We searched for the biaxial strain in its plane that brings the mean nearest-neighbour distance of ScSbTeSeS (single layer) to 2.694 Å within 0.001 Å, calculating each setting with PET-OMAD-S in UPET 0.3.1. The available runs are restricted to -1, 0, +1 and +2 %, and intermediate settings were not computed.

At 0 %, the starting point, the result is 2.679 Å. Given that stretching a crystal usually moves its atoms apart, a value that is too low points toward +2 %, and the run there gave 2.694 Å. With this the target of 2.694 Å is met within the tolerance, and the search is complete.